# Finding the biaxial strain in the (100) plane at which Ba4CaO5 (I4/mmm) reaches a chosen strain normal to the plane

The task is to find the biaxial strain in the (100) plane at which Ba4CaO5 (I4/mmm) has a strain normal to the plane of −1.07 %, to within 0.10 %, using calculations with PET-OMat-S+D3(BJ) in UPET. Keep in mind that runs are available only at -1.6, -0.8, +0.8 and +1.6 %, so the answer has to be one of these values.

We begin with a run at −0.8 %, which gives 0.58 %.

Since the value is too high and a crystal that is stretched in a plane usually gets thinner across it, there is no need to test settings on the other side. The next run, at +1.6 %, produces −1.12 %.

The result is within the accepted tolerance, so we can stop.